Search over biaxial strain in the (0001) plane for a wanted minimum direct gap of Ga8Se5S3 (P3m1)

For Ga8Se5S3 (P3m1), the biaxial strain in the (0001) plane was sought at which the minimum direct gap equalled 0.49 eV to within 0.03 eV. The runs used rev-vdW-DF2 in Quantum ESPRESSO 7.5. Only the settings -1, 0, +1 and +2 % were available for the runs.

The search began at 0 %, which gave 0.92 eV. The value was above the target. Since one run gave no direction, a second run followed at -1 %, giving 1.15 eV. Following a straight line through the last two points, the target was expected at about +1.9 %. The next run, at +2 %, gave 0.50 eV. With the result within the tolerance around the target of 0.49 eV, the search was complete after three runs.